### Finding a target substitution energy in antimony-doped crystals that contain germanium

We search 12 antimony-doped crystals that contain germanium for one with a substitution energy of 1.100 eV, within 0.060 eV. Each candidate is calculated separately with r2SCAN in GPAW.

Earlier calculations give the distance to the site's neighbours of each candidate. They are listed below.

```
candidate    crystal structure                      defect  mean distance to neighbours (Å)
SiGe                    P6_3mc  Sb-doped, cell of 32 atoms                             2.60
SiGe6                     R-3m  Sb-doped, cell of 42 atoms                             2.63
Ge4SnC                    P3m1  Sb-doped, cell of 24 atoms                             2.59
YAl2Ge2                  P-3m1  Sb-doped, cell of 30 atoms                             2.72
Si3Ge2                      Cm  Sb-doped, cell of 30 atoms                             2.60
Si3Ge2Sn2C3               P3m1  Sb-doped, cell of 30 atoms                             2.20
Si7Ge                     R-3m  Sb-doped, cell of 32 atoms                             2.68
Ge2SiN4                  I-42d  Sb-doped, cell of 28 atoms                             2.07
SiGe2                     P3m1  Sb-doped, cell of 24 atoms                             2.61
Si5Ge7                    P3m1  Sb-doped, cell of 36 atoms                             2.62
Si3GeSnC3                 P3m1  Sb-doped, cell of 32 atoms                             2.66
Nb3Ge                    Pm-3n  Sb-doped, cell of 32 atoms                             2.94
```

Earlier results for antimony-doped crystals that contain germanium show that a larger distance to the site's neighbours mostly goes with a lower substitution energy. This guides the choice.

The first candidate is Sb-doped SiGe6. Its substitution energy comes out as 1.034 eV. Since the result is too low, the next candidate has a smaller distance to the site's neighbours: Sb-doped SiGe2, at 2.61 Å, giving 1.075 eV. That is the crystal we were after. The search ends.